I searched for the biaxial strain in the (0001) plane that gave MoTeS (P3m1) a density of 6.81 g/cm³ within 0.01 g/cm³, calculating each setting with PBE+D3(BJ) in VASP 6.6.1. The calculations could only be run at -1, -0.5, 0, +0.5 and +1 %.

The starting point was -0.5 %, and the run there gave 6.97 g/cm³. The result so far was too high, and stretching a crystal usually lowers its density. That pointed to +0.5 % as the next setting, which gave 6.86 g/cm³. Drawing a straight line through the last two results put the target at roughly +0.95 %, so I ran the closest available setting, +1 %. It gave 6.81 g/cm³. The result was within the tolerance, which ended the search after three runs.

All runs mentioned so far are collected below in the order they were carried out.

| strain (%) | density (g/cm³) |
|---|---|
| -0.5 | 6.97 |
| 0.5 | 6.86 |
| 1 | 6.81 |